Target: density of Ni2Ir2SiGe3 (Pm) equal to 12.04 g/cm³ within 0.04 g/cm³, varying pressure. Method AM05, code VASP 6.6.1. The setting can only take the values 0, 4, 8, 12 and 16 GPa.

First run, at 0 GPa: 11.16 g/cm³. Current result: too low. Pressure raises the density, so the correction points one way, and 4 GPa is the next run. It gives 11.39 g/cm³. The last two runs, joined by a straight line, reach the target at roughly 15.3 GPa. At 16 GPa, the nearest possible setting, the result is 12.02 g/cm³. The target was 12.04 g/cm³, and this result is within the tolerance, which ends the search.

For reference, here are the runs in the sequence they were done.

```
pressure (GPa)  density (g/cm³)
0                         11.16
4                         11.39
16                        12.02
```